### Which number of layers gives SnF4 (I4/mmm) the wanted minimum direct gap

At which number of layers does SnF4 (I4/mmm) reach a minimum direct gap of 4.8 eV, to within 0.1 eV? This is settled by r2SCAN+D3(BJ) calculations run in the unnamed plane-wave code. We can run at 1, 2, 3 and 4 layers, with nothing in between.

Starting point 4 layers yields 4.5 eV.

Undershoot on run one, taken at the limit of the settings. Moving inward to 3 layers, the value is 4.6 eV.

Going further in the same direction, to 1 layer, gives 5.3 eV, since the last step did not go far enough.

With the target between the results at 1 layer and 3 layers, a point in between, 2 layers, comes next, yielding 4.8 eV.

That is within tolerance, so the search stops here.

The table below collects every run so far, in order of execution.

```
layers	minimum direct gap (eV)
4	4.5
3	4.6
1	5.3
2	4.8
```